Aim: find the biaxial strain in the (001) plane at which Si4GeSnO12 (C2) has a density of 3.50 g/cm³ (tolerance 0.01 g/cm³). Method: PBEsol, run in VASP. Possible settings for the runs: -2.4, -1.6, -0.8 and 0 % only.

Run 1, at 0 %, gives 3.37 g/cm³. As the value is too low and stretching a crystal usually lowers its density, the search moves to -1.6 %. This gives 3.46 g/cm³. Drawing a straight line through the last two points puts the target near -2.31 %. The closest setting on offer is -2.4 %. Result: 3.50 g/cm³. Inside the tolerance, so search finished. Total: three runs.

The runs, tabulated in the order they were performed:

| strain (%) | density (g/cm³) |
|---|---|
| 0 | 3.37 |
| -1.6 | 3.46 |
| -2.4 | 3.50 |